## Finding the pressure that gives NiPtSi (half-Heusler) a chosen change in volume per atom

For NiPtSi (half-Heusler), I searched for the pressure that gives a change in volume per atom of -7.26 % within 0.30 %, using calculations with r2SCAN in the unnamed code. My calculations are limited to the settings 5, 10, 15 and 20 GPa.

My first run, at 10 GPa, gave -4.58 %. With the value too high and only one point so far, I needed a second run to see the trend. At 5 GPa I got -2.44 %. Using the last two runs for a linear estimate, I expected the target at roughly 16.3 GPa. At 15 GPa, the closest setting I had, the result was -6.48 %. To go further in the same direction, I ran 20 GPa next and obtained -8.18 %. Neither 15 GPa nor 20 GPa gives a result within the tolerance of the target, although the target of -7.26 % lies between their results and the two settings are neighbours. The best I could get was -6.48 % with 15 GPa. A straight line between the two results reaches the target at roughly 17.3 GPa.